Selection of a crystal by density from crystals that contain nickel

This search looked for a crystal among 12 crystals that contain nickel whose density came to 7.81 g/cm³ within 0.40 g/cm³, calculating each candidate in turn with PBE in VASP. For all candidates, the mean atomic mass had been known in advance:

```
candidate,mean atomic mass (u)
NiPd2PtSi4 (P-1),72
Ni7PdSi8 (Pm),46
Ni4SiGe (Pmmn),56
NiBiO3 (P4mm),63
Ni4AgAuSn2 (P4/mmm),97
Ni2W3 (P4/mmm),134
NiCu3Pt2Ir3 (P31m),135
CoNiMoSi6 (Imm2),42
CoNiMo (I4mm),71
Fe2CoNiB4 (Pm),34
Mn2Al4NiHg (Pmmm),60
CoNiSi4 (P4/mmm),38
```

For crystals that contain nickel, earlier results showed that the density was mostly higher where the mean atomic mass was higher. The search made use of this.

The first candidate was CoNiSi4, with a density of 4.90 g/cm³. Since the value was below the target, the search moved to a higher mean atomic mass with NiBiO3, at 63 u, which gave 8.89 g/cm³. A linear estimate through the last two results suggested a mean atomic mass near 56 u. The nearest remaining candidate, Ni4SiGe at 56 u, yielded 8.08 g/cm³. This crystal was the one sought, and no further candidates were examined.